Matching a wanted electron affinity among films with (010) faces

Which of 10 films with (010) faces has an electron affinity of 3.92 eV, within 0.10 eV? We calculate the electron affinity for one candidate at a time, with PBEsol in GPAW. A separate method, PBE, was used earlier to relax the crystal structures.

The band gap of every candidate is already known from earlier calculations. Here they are.

| candidate | crystal structure | film | band gap (eV) |
|---|---|---|---|
| Cd4Te3Se(010) | Cm | 6.9 Å | 1.70 |
| Zr2HfO6(010) | – | 8 Å, Hf at the surface | 2.15 |
| AlGaInAs3(010) | Imm2 | 8.3 Å | 1.02 |
| BeCd2Se2S(010) | Imm2 | 18.4 Å | 1.20 |
| Na2Te(010) | Pnma | 9.6 Å | 1.64 |
| RbAlO2(010) | Pna2_1 | 11.9 Å | 2.61 |
| Zn3Te2S(010) | Cm | 6.3 Å | 1.57 |
| TiGeO4(010) | Cmmm | 13.0 Å | 1.21 |
| ZrO2(010) | – | 8 Å, Zr at the surface | 2.23 |
| SiO2(010) | Pna2_1 | 14.2 Å | 4.05 |

For films with (010) faces, earlier results point one way. When the band gap is larger, the electron affinity is mostly smaller. That helps decide which candidate to try.

1. The search begins with SiO2(010). The calculation gives 3.81 eV.
2. That falls short. Next is RbAlO2(010), whose band gap is smaller at 2.61 eV. The calculation yields 1.82 eV.
3. This goes the wrong way. RbAlO2(010) did not follow the trend, which shows that the band gap alone does not decide. We continue. To bring the value up, we need a smaller band gap. TiGeO4(010) has 1.21 eV and gives 6.60 eV.
4. A straight line through the last two results puts the target at a band gap of about 1.99 eV. Of the crystals left, Zr2HfO6(010) comes closest, at 2.15 eV. It gives 1.85 eV.
5. Draw a straight line through the last two points. It reaches the target at a band gap of roughly 1.74 eV. Cd4Te3Se(010), at 1.70 eV, is the closest match left. It gives 3.87 eV.

This crystal is the one that was sought, and the search stops.